I wanted to find the biaxial strain in the (001) plane at which HfTiPb2O6 (Fm-3m) had a band gap of 2.37 eV, to within 0.01 eV, and ran PBEsol calculations in Quantum ESPRESSO to find it. I was limited to runs at 0, +0.75, +1.5 and +2.25 %, so no intermediate settings were tried.

I started at 0 %, which gave 2.43 eV.

The result from the first run, made at an end setting, was too high. Because no setting existed past that end, the search could only continue in one direction, and +0.75 % gave 2.37 eV.

That matched the target of 2.37 eV within the tolerance, so I stopped.